### Selecting a crystal by maximum zone-centre phonon frequency without LO shift from crystals of space group P-4m2

Among 12 crystals of space group P-4m2, one with a maximum zone-centre phonon frequency without LO shift of 625.9 cm⁻¹, within 10.0 cm⁻¹, was sought by calculating candidates in sequence with MACE 0.3.16 and MACE-MPA-0+D3(BJ).

I list below the volume per atom of the candidates, as known from earlier calculations.

```
candidate  volume per atom (Å³)
YInN2                     17.11
In2AsP                    27.23
HfGeO4                    10.54
NbBiO4                    12.24
GaAlSb2                   28.80
Zr3GeO8                   11.24
Hg2TeSe                   32.52
AlTlSb2                   32.56
Al3BP2N2                  12.72
HfVO4                     10.29
B2SbAs                    15.63
YNbO4                     11.54
```

In earlier results for crystals of space group P-4m2, those with a larger volume per atom mostly had a lower maximum zone-centre phonon frequency without LO shift. I relied on this when choosing the next candidate.

I began with In2AsP, which gave 300.9 cm⁻¹.

As the result was below the target, the next candidate needed a smaller volume per atom. NbBiO4, with 12.24 Å³, gave 625.0 cm⁻¹.

With this result inside the tolerance, this crystal is the one sought, found after two runs.